At which shear strain ε_xy does SiC (zinc blende) have a minimum direct gap of 4.34 eV, to within 0.02 eV? We address this with PBEsol calculations in the unnamed plane-wave code. Only the settings 0, +0.29, +0.57, +0.86, +1.14, +1.43, +1.71 and +2 % were available for the runs.

Run one is at 0 %, with a result of 4.45 eV. Since the first setting lies at one end of the range, a result that is too high leaves only one side open. The search moves to +0.86 %. This run gives 4.28 eV. A straight line through the last two runs reaches the target at about +0.56 %. The nearest available setting is +0.57 %. It gives 4.34 eV. The result falls within the tolerance. In total, the search took three runs.

For reference, every run from this screening is given below. The rows follow the order of execution.

```
strain (%)  minimum direct gap (eV)
0                              4.45
0.86                           4.28
0.57                           4.34
```